## Screening crystals of three elements by shear modulus

Among 13 crystals of three elements, the search looks for a shear modulus of 180.0 GPa, within 4.0 GPa. Each candidate receives its own calculation with MACE-MPA-0 in MACE 0.3.16.

Earlier calculations provide the volume per atom of every candidate. The table shows these values.

```
candidate	volume per atom (Å³)
MgHfN2 (P3m1)	12.57
Mg5HgO6 (P4/mmm)	10.87
Hf2VN3 (I4/mmm)	10.96
Al7Cu4Ir (Pmmm)	16.20
FeNi2Pt (Imma)	12.60
Zn3SeO2 (Imm2)	15.28
Ni3Pd2Pt3 (Pmmm)	13.93
NaPt2S3 (R-3m)	20.95
TaNb5N6 (P-6m2)	10.86
Zn2PbS3 (P-3m1)	19.67
Si9Sn2C (P3)	20.46
Hf3W2Si3 (P6_3/mcm)	16.41
GaIn2Sb3 (C222)	33.88
```

Among crystals of three elements, a larger volume per atom mostly goes with a lower shear modulus, according to earlier results. The search uses this to choose candidates.

1. The first result, for Si9Sn2C, is 30.5 GPa.
2. Too low. A candidate with a smaller volume per atom follows, namely TaNb5N6 at 10.86 Å³, and yields 182.5 GPa.

The crystal therefore fits the target, which ends the search.